The aim was to find, among 15 crystals that contain sulfur, a crystal whose effective hole mass is 0.271 mₑ to within 0.020 mₑ. Each candidate was calculated separately using PBEsol in VASP.

Listed here is the minimum direct gap of each candidate, as obtained in earlier calculations.

```json
[
  {"candidate": "MgCd2HgS4", "structure": "P3m1", "minimum direct gap (eV)": 0.749},
  {"candidate": "Zn3Hg2S5", "structure": "R3m", "minimum direct gap (eV)": 0.306},
  {"candidate": "MgZn4CdS6", "structure": "C2", "minimum direct gap (eV)": 1.991},
  {"candidate": "MgZn2SeS2", "structure": "Imm2", "minimum direct gap (eV)": 2.003},
  {"candidate": "HfS2", "structure": "Fd-3m", "minimum direct gap (eV)": 0.409},
  {"candidate": "AlAgSeS", "structure": "Cc", "minimum direct gap (eV)": 1.423},
  {"candidate": "Mg7CdTe2S6", "structure": "P3m1", "minimum direct gap (eV)": 0.696},
  {"candidate": "AlCuS2", "structure": "R-3m", "minimum direct gap (eV)": 2.005},
  {"candidate": "Mg3Hg2S5", "structure": "I-4m2", "minimum direct gap (eV)": 0.989},
  {"candidate": "Li3NbTe3S", "structure": "R3m", "minimum direct gap (eV)": 1.988},
  {"candidate": "Mg3CdHgSe4S", "structure": "Pm", "minimum direct gap (eV)": 0.639},
  {"candidate": "Zn3HgSe2S2", "structure": "Pmm2", "minimum direct gap (eV)": 0.649},
  {"candidate": "SrAgSCl", "structure": "P4/nmm", "minimum direct gap (eV)": 1.248},
  {"candidate": "Zn3CdSeS3", "structure": "Amm2", "minimum direct gap (eV)": 1.025},
  {"candidate": "ZrHfS4", "structure": "Pc", "minimum direct gap (eV)": 0.980}
]
```

For crystals that contain sulfur, previous results indicate that the minimum direct gap and the effective hole mass tend to rise together: where the minimum direct gap is larger, the effective hole mass is mostly larger as well. This informs the order of candidates.

1. Starting with ZrHfS4, the result is 0.354 mₑ.
2. Since the result is above the target, I chose a crystal with a smaller minimum direct gap, namely MgCd2HgS4 (0.749 eV), which gave 0.283 mₑ.

This crystal is accordingly the one that was being looked for, and no further candidates need to be examined.